Using GPAW 26.7.0 at the LDA level, we search for the biaxial strain in the (100) plane that brings the band gap of GeSnO4 (P2/c) to 1.77 eV within 0.02 eV. Crystal structures were relaxed beforehand with r2SCAN. The accessible settings are limited to -3.6, -2.4, -1.2 and 0 %.

At 0 %, the initial calculation yields 1.62 eV.

An initial calculation at the limit of the range gave a value below the target. Only settings in one direction are therefore left, and -1.2 % follows with 1.78 eV.

Since this matches the target of 1.77 eV within the tolerance, no further runs are needed.